Searching crystals of three elements for a chosen mean nearest-neighbour distance

Among 14 crystals of three elements, we look for one with a mean nearest-neighbour distance of 2.49 Å, within 0.04 Å. The mean nearest-neighbour distance is calculated with PET-MAD-S 1.6 using UPET, for one candidate after another.

The following table lists the candidates together with their mean atomic mass, which is already known.

```
candidate             mean atomic mass (u)
MgAlAg2 (Heusler)                       67
NbSF2 (P4/mmm)                          41
Ta5NbC6 (Pmmm)                          89
Cr3C2N (P-62m)                          32
TaNb6N7 (P-6m2)                         60
CsAuBr3 (I4/mmm)                       114
ScGaSb2 (R-3m)                          90
Na2SnAs2 (Ibam)                         63
InTlSe2 (R3m)                          119
SnBi2Se4 (Fmmm)                        122
Hg3Te2Se (I-4m2)                       156
ScAl3N4 (Pm-3m)                         23
ScGaN2 (Pmc2_1)                         36
YCdPd (half-Heusler)                   103
```

Earlier results for crystals of three elements show that those with a higher mean atomic mass mostly have a larger mean nearest-neighbour distance, and this guides the choice of candidates.

First we calculate SnBi2Se4 and obtain 2.92 Å. This is above the target. A lower mean atomic mass should help. MgAlAg2 has a mean atomic mass of 67 u, and its result is 2.80 Å. Too high. ScGaN2, with a lower mean atomic mass of 36 u, comes next. It yields 1.98 Å. Joining the last two results with a straight line points to a mean atomic mass near 55 u. The closest remaining candidate is TaNb6N7, at 60 u, which yields 2.23 Å. Below the target: a higher mean atomic mass is needed, and Na2SnAs2, at 63 u, gives 2.74 Å. After five runs, it is worth taking stock. The rule behind the search, together with the values computed so far, places the wanted mean atomic mass between 60 u and 63 u. None of the candidates left to try has a value in that interval, so the search stops at this point. Of the crystals computed, Na2SnAs2 came closest, at 2.74 Å.